The question is which of 15 crystals of space group Pmma reaches a density of 16.11 g/cm³, within 0.30 g/cm³. We answer it by calculating one candidate after the other with PET-MAD-S 1.6 in UPET 0.3.1.

The following table gives the mean atomic mass of all candidates, known before the search begins.

| candidate | mean atomic mass (u) |
|---|---|
| HfTiGe2 | 92.9 |
| NbWPC | 79.9 |
| WMo3 | 117.9 |
| TaNbPd2 | 121.7 |
| TiWO4 | 49.3 |
| IrMo | 144.1 |
| TiPd | 77.1 |
| TiNbSi4 | 42.2 |
| TiPt | 121.5 |
| HfWO5 | 63.2 |
| CuPdSn2 | 101.8 |
| NbWAsC | 90.9 |
| PtMo | 145.5 |
| CuAuSn2 | 124.5 |
| VWB4 | 46.3 |

To choose the next candidate, we use a trend seen in earlier results for crystals of space group Pmma: where the mean atomic mass is higher, the density is mostly higher as well.

The first candidate is HfTiGe2, and its density comes out as 8.98 g/cm³.

We fall short of the target, so the next candidate is PtMo, with a higher mean atomic mass of 145.5 u. Its result is 15.99 g/cm³.

That is close enough to the target of 16.11 g/cm³, so this crystal is our answer.